Share of Au replaced by Ag as a control parameter for the density of AuPt (P4/mmm)

For AuPt (P4/mmm), the share of Au replaced by Ag is sought at which the density comes to 17.2 g/cm³, with a tolerance of 0.2 g/cm³. Each run is an EAM calculation in LAMMPS 22 Jul 2025. Calculations are available only at 0, 16.7, 66.7, 83.3 and 100 %.

The search starts at 0 %, where the result is 20.2 g/cm³. A value that is too high at the extreme setting of the range leaves only one direction open. The search continued with 16.7 % and obtained 19.6 g/cm³. From a linear estimate through the last two points, the target lies at about 84 %. The next run therefore uses 83.3 % and gives 16.7 g/cm³. A straight line through the previous two results crosses the target at about 72 %. Taking the nearest available setting, 66.7 %, yields 17.5 g/cm³. Between 66.7 % and 83.3 % no further setting is available, and neither of their results lies within the tolerance of the target value. The target, 17.2 g/cm³, would be reached at about 73 % on a straight line between them. The closest result is that of 66.7 %, 17.5 g/cm³.